With r2SCAN in the unnamed code, the maximum zone-centre phonon frequency without LO shift of 10 crystals of three elements is calculated in turn to find one within 20.00 cm⁻¹ of 273.70 cm⁻¹.

The mean nearest-neighbour distance of the candidates, taken from earlier calculations, is listed below.

| candidate | mean nearest-neighbour distance (Å) |
|---|---|
| TeSO6 (R-3) | 1.6962 |
| Ti2SiGe (C2/m) | 2.6111 |
| CdGeO3 (R-3) | 1.9485 |
| CoNiS2 (R-3m) | 2.1501 |
| InCuSe2 (I-42d) | 2.4720 |
| BaZrO3 (cubic perovskite) | 2.2767 |
| MgZn2Te3 (P3m1) | 2.6700 |
| Lu3ScS4 (Pm-3m) | 2.6652 |
| Co2Sn3Pb (Fmm2) | 2.7230 |
| In3BN4 (P-43m) | 1.8362 |

Earlier results for crystals of three elements show that those with a larger mean nearest-neighbour distance mostly have lower values of maximum zone-centre phonon frequency without LO shift. This guides the choice.

The search starts with BaZrO3: 495.13 cm⁻¹. This is above the target. A candidate with a larger mean nearest-neighbour distance should help, and Lu3ScS4 has one, at 2.6652 Å. Its result is 311.53 cm⁻¹. The value is too high, so Co2Sn3Pb is tried next for its larger mean nearest-neighbour distance of 2.7230 Å. It gives 205.76 cm⁻¹. That is too low, so a crystal with a smaller mean nearest-neighbour distance comes next: MgZn2Te3, with 2.6700 Å. It gives 276.57 cm⁻¹. That meets the target of 273.70 cm⁻¹, and the search stops after four runs.